For BN (zinc blende), an energy above the undeformed crystal of 56 meV/atom is targeted, with a tolerance of 10 meV/atom. The isotropic strain is varied, and each setting is calculated with r2SCAN in the unnamed plane-wave code. The available runs cover the settings -5.31, -2.65, -1.87 and -1.26 %. No other setting can be run.

The first run, at -1.87 %, gives 24 meV/atom.

The value obtained so far was too low. It is known that the energy rises as the crystal is deformed further. The next run therefore used -5.31 %, on the side this points to. It gave 210 meV/atom.

The target falls between the values obtained at -5.31 % and -1.87 %. A run at -2.65 %, which lies in between, gives 49 meV/atom.

This result lies within the tolerance, so the search ends here.